## Finding a crystal with a set shear modulus among crystals of four elements

Which of 10 crystals of four elements has a shear modulus of 14.42 GPa, within 3.00 GPa? The shear modulus is calculated with optPBE-vdW in VASP, one candidate at a time.

Previously calculated mean nearest-neighbour distance per candidate:

```
candidate   structure  mean nearest-neighbour distance (Å)
Zn2AlAgTe4      I-42m                                2.690
Zn2GaPN4          I-4                                1.806
Sc2InCu3O6       C2/m                                1.934
ZnAlSeN           R3m                                2.118
NaZn2AlTe4      I-42m                                2.712
Al2Si2TeS        P2/m                                2.413
ZnAlPSe           R3m                                2.399
SiBPN4             R3                                1.502
TaNbBi2O8          P2                                2.019
ZnAlSbSe          R3m                                2.548
```

In earlier results for crystals of four elements, a lower shear modulus was mostly found together with a larger mean nearest-neighbour distance. This steers the choice.

Run 1: SiBPN4, with a shear modulus of 86.74 GPa. The value is too high, so the next pick has a larger mean nearest-neighbour distance. Al2Si2TeS, with 2.413 Å, gives 14.39 GPa. This is the crystal sought (target 14.42 GPa). Search stopped after two runs.